We searched 14 crystals of four elements for one with a maximum zone-centre phonon frequency without LO shift of 605.60 cm⁻¹, within 20.00 cm⁻¹, computing the maximum zone-centre phonon frequency without LO shift of each candidate in turn with PET-MAD-S 1.6 in UPET 0.3.1. The bulk modulus of every candidate is available from earlier calculations and is collected here.

```
candidate	structure	bulk modulus (GPa)
Ti3Al2Mo3C4	P-3m1	162
Ga2InAg3C3	P-62m	107
TaW3Si3Ge	Pmm2	196
ScAg3Bi2Se6	P-3m1	61
Sr2Y2P2C	P-6m2	55
Sn6Te2SeS3	C2/m	37
Zn2AlCuS4	I-42m	76
Ti3NbAl2N2	P3m1	148
WMoAs2P2	Cm	152
Zr3HfC2N2	Cm	222
NbV3C2N2	Pmm2	280
Mg2Cd4Se3S3	P3m1	54
Ba3ZrSn2O9	P-3m1	155
TiNbAlC	P-6m2	156
```

The choice is guided by earlier results for crystals of four elements, in which a higher bulk modulus mostly came with a higher maximum zone-centre phonon frequency without LO shift.

Starting with NbV3C2N2, we obtain 736.27 cm⁻¹. Since the result is too high, we chose Zr3HfC2N2, whose bulk modulus is lower at 222 GPa, and obtained 606.06 cm⁻¹. This is within the tolerance, so the crystal sought has been found after two runs.